**Search over pressure for the volume per atom of AlRh (CsCl type)**

The aim was a volume per atom of 12.908 Å³ for AlRh (CsCl type), with a tolerance of 0.020 Å³, reached by varying the pressure. All runs were done in UPET 0.3.1 at the PET-OMAD-S level. Runs were available for 0, 1.5, 3, 4.5 and 6 GPa, and only for these.

Starting at 0 GPa, the calculation returned 13.095 Å³. It is known that pressure lowers the volume per atom. With the value too high, 3 GPa was chosen next and gave 12.896 Å³.

The result lay within the tolerance of the target, so no further runs were made. Interpolated between the runs, exactly 12.908 Å³ would have been reached at about 2.82 GPa.